### Finding the biaxial strain in the (10-10) plane that gives HfFe6Ge6 (P6/mmm) the mean nearest-neighbour distance we want

At which biaxial strain in the (10-10) plane does HfFe6Ge6 (P6/mmm) reach a mean nearest-neighbour distance of 2.467 Å, within 0.002 Å? We answer that by running PET-OMat-S calculations in UPET. Keep in mind that the choices are -2.4, -1.6, -0.8 and 0 %. We can't do a run at any other setting.

We start at -1.6 % and get 2.484 Å. The value so far is too high, and we know that stretching a crystal usually moves its atoms apart. That points us to -2.4 %, which gives 2.468 Å. This result meets the target within the tolerance, and with two runs made, we're finished.